The band gap of SnSeS (single layer) as a function of biaxial strain in its plane: locating the target

We want the biaxial strain in its plane at which the band gap of SnSeS (single layer) comes to 0.97 eV, give or take 0.01 eV, and we are finding it with PBEsol in VASP. The available settings are 0, +1, +2 and +3 %, and nothing in between can be run.

At 0 %, the starting point, the result is 0.90 eV.
A value that is too low from the very end of the range narrows things down to one side. Our next run therefore used +1 %, and it returned 0.97 eV.
This meets the target of 0.97 eV within the tolerance, and the search is finished.